The question here is at which pressure the minimum direct gap of BaS (rock salt) reaches 2.40 eV, within 0.02 eV. I answer it with calculations using PBE in the unnamed code. The setup allows runs at -2, -1, 0, 0.3, 0.7, 1.5, 3, 5 and 7.5 GPa, with no settings in between or beyond these.

Starting at 0 GPa, the calculation gives 2.35 eV. That is lower than wanted. A second run at 3 GPa, to find the direction, gives 2.21 eV.

From the last two runs, a linear estimate gives −1.07 GPa. The closest setting available is −1 GPa, and it gives 2.40 eV. This meets the target of 2.40 eV within the tolerance, which ends the search.